### Search over pressure for a set minimum optical phonon frequency in Bi2Se3 (R-3m)

For Bi2Se3 (R-3m), the pressure is varied until the minimum optical phonon frequency comes within 0.6 cm⁻¹ of 55.3 cm⁻¹. All runs use PBE+D3 in SIESTA. The choice of setting is limited to 0, 1.5, 3 and 6 GPa.

The first calculation is done at 1.5 GPa. It gives 48.0 cm⁻¹. Too low. A single run cannot show the direction, so 6 GPa is tried next. It gives 55.2 cm⁻¹. That is within the allowed distance from 55.3 cm⁻¹. The search is complete.